### Re3B (Cmcm): adjusting the pressure to match a given mean nearest-neighbour distance

The task: find the pressure at which Re3B (Cmcm) has a mean nearest-neighbour distance of 2.243 Å, give or take 0.001 Å. Each trial is a PET-OMat-S calculation run in UPET 0.3.1. For this exercise, a calculation can be done at 0, 3, 6 and 9 GPa, but not in between or beyond these values.

At 0 GPa, the first calculation gives 2.249 Å.

The value so far is too high. Since pressure usually brings the atoms closer together, the next setting should be 3 GPa. It gives 2.243 Å.

That is close enough to the target of 2.243 Å, and we can stop.